We search 11 crystals that contain phosphorus for a transverse speed of sound of 2.370 km/s, within 0.050 km/s, calculating one candidate at a time with PET-MAD-S 1.6 in UPET.

Known from earlier work, the volume per atom of each candidate is shown below.

```
candidate     structure  volume per atom (Å³)
Ga6Sb3AsP2         P3m1                24.869
In2AsP           Pca2_1                24.866
AlB3SbP3           Amm2                15.166
Al5In2SbAsP5         Cm                23.375
K2Ge2SbP           P3m1                28.574
BaCd2P2           P-3m1                25.753
In3P2N             P3m1                22.075
In4B2As3P3           Cm                21.345
Mg2PCl             P3m1                21.484
Al5Ga3As4P4          Cm                22.086
KSn3P3             Pnma                29.267
```

Earlier results for crystals that contain phosphorus show that those with a larger volume per atom mostly have a lower transverse speed of sound. This guides the choice among the candidates.

The first candidate is K2Ge2SbP, with a transverse speed of sound of 2.268 km/s. The result is below the target. We turn to BaCd2P2, whose volume per atom is smaller at 25.753 Å³, and obtain 2.394 km/s. This result lies within the tolerance, which identifies the crystal being searched for.